**Crystals of space group P-3m1: picking a crystal by its elastic constant C11**

Which of 9 crystals of space group P-3m1 has an elastic constant C11 of 76.2 GPa, within 10.0 GPa? You calculate the elastic constant C11 for one candidate at a time with SevenNet-0 in SevenNet. The following table shows, for each candidate, the volume per atom that earlier calculations report.

| candidate | volume per atom (Å³) |
|---|---|
| In8Cu5Au3 | 20.63 |
| SnPb2S3 | 26.39 |
| ScAlCu2O4 | 11.60 |
| Hf2TiCN2 | 11.32 |
| FeNi3Si2 | 10.85 |
| NbCr2C3 | 9.44 |
| Ca6SeSO4 | 17.37 |
| LaAl2BiO6 | 13.45 |
| LaSc2TiO6 | 13.54 |

We pick candidates with a simple rule that holds for crystals of space group P-3m1: a larger volume per atom usually comes with a lower elastic constant C11.

The search begins with FeNi3Si2. The calculation yields an elastic constant C11 of 229.6 GPa. Too high, so you choose Ca6SeSO4, whose volume per atom is larger at 17.37 Å³. The calculation gives 125.9 GPa. Joining the last two results by a straight line, you expect the target at a volume per atom of about 20.49 Å³. You pick In8Cu5Au3, at 20.63 Å³, and get 78.8 GPa. That matches the target of 76.2 GPa, and the search ends after three runs.